# Finding the pressure that gives ZnSe (zinc blende) a target band gap

The question here is at which pressure the band gap of ZnSe (zinc blende) reaches 1.898 eV, within 0.006 eV, and we answer it with r2SCAN calculations in the unnamed code. Runs are only possible at the following settings: 0, 0.5, 1 and 2 GPa.

A first run at 0 GPa comes out at 1.868 eV. Since the extreme setting we began with gave a value that was too low, the search could only proceed in one direction. Running 1 GPa next gave 1.932 eV. Fitting a straight line through the two most recent results gives about 0.47 GPa, and the nearest setting, 0.5 GPa, yields 1.900 eV. This meets the tolerance, and the search is finished.

Below, each run mentioned in the text appears once, in the same order as it was made.

| pressure (GPa) | band gap (eV) |
|---|---|
| 0 | 1.868 |
| 1 | 1.932 |
| 0.5 | 1.900 |